In this example we search 13 crystals of three elements for one with a maximum zone-centre phonon frequency without LO shift of 554.1 cm⁻¹, within 20.0 cm⁻¹. Each candidate's maximum zone-centre phonon frequency without LO shift is calculated in turn with rev-vdW-DF2 in CP2K. Before we begin, it helps to look at the bulk modulus of each candidate, known from earlier calculations.

| candidate | bulk modulus (GPa) |
|---|---|
| PtSnS4 (P3m1) | 43.38 |
| MoSeS (P-3m1) | 52.98 |
| Pt2SnS6 (P-31m) | 40.03 |
| ScInN2 (P3m1) | 132.46 |
| In2TeSe (R3m) | 24.48 |
| PtWTe4 (P2/m) | 42.31 |
| HfTaSe4 (P-6m2) | 43.29 |
| CdBi4Te7 (P-3m1) | 33.84 |
| ReSeS (P-6m2) | 41.95 |
| RuSbAs (Pmn2_1) | 127.31 |
| SiSnC2 (P-6m2) | 69.83 |
| TaNbS4 (P-6m2) | 59.04 |
| Ge2SeS (R-3m) | 59.94 |

Earlier results for crystals of three elements show that those with a higher bulk modulus mostly have a higher maximum zone-centre phonon frequency without LO shift. We use this to guide our choice.

We begin with ReSeS, which gives a maximum zone-centre phonon frequency without LO shift of 341.4 cm⁻¹.

That falls short of the target, so we choose a candidate with a higher bulk modulus, namely Ge2SeS at 59.94 GPa. The calculation gives 190.7 cm⁻¹.

The result for Ge2SeS has moved away from the target, against the rule of thumb, so bulk modulus is not all that counts. We carry on with the search. Since the value is too low, we look for a higher bulk modulus. RuSbAs has 127.31 GPa, and its result is 274.9 cm⁻¹.

That is too low, so we pick a crystal with a higher bulk modulus: ScInN2, whose bulk modulus is 132.46 GPa. It gives 557.3 cm⁻¹.

That falls within the tolerance, so the search among the crystals is complete.